Calculations with Quantum ESPRESSO 7.5, using PBEsol, are employed to determine the strain along [001] under uniaxial stress at which the maximum zone-centre phonon frequency without LO shift of AlRu (CsCl type) equals 331.1 cm⁻¹ to within 0.6 cm⁻¹. Calculations are, however, available only at -4.5, -3, -1.5 and 0 %, so the answer must be drawn from these settings alone.

Starting at 0 %, one obtains 322.1 cm⁻¹. −1.5 % is taken next, because the first run, made at the outermost setting, returned a value that was too low and so left only one direction open. The value at −1.5 % is 326.9 cm⁻¹. On a linear estimate, the target should be met at approximately −2.8 %. The closest setting on offer is −3 %, and there the result is 331.1 cm⁻¹. This agrees with the target of 331.1 cm⁻¹ to within the tolerance, and the search ends after three runs.